Target: lattice parameter b of SiGeO4 (Fmmm) equal to 12.3553 Å, tolerance 0.0300 Å. Variable: pressure. Method: PBEsol. Program: Quantum ESPRESSO 7.5. Runs are available only at the following settings: 0, 4, 8, 12 and 16 GPa.

Run 1, at 0 GPa: 12.8671 Å. Because pressure usually shortens the lattice parameters, and the value obtained so far is too high, the search moves to 4 GPa. This run gives 12.6839 Å. A straight line through the last two runs reaches the target at about 11.2 GPa. The nearest available setting is 12 GPa, which gives 12.3349 Å. This meets the target within the tolerance, which concludes the search.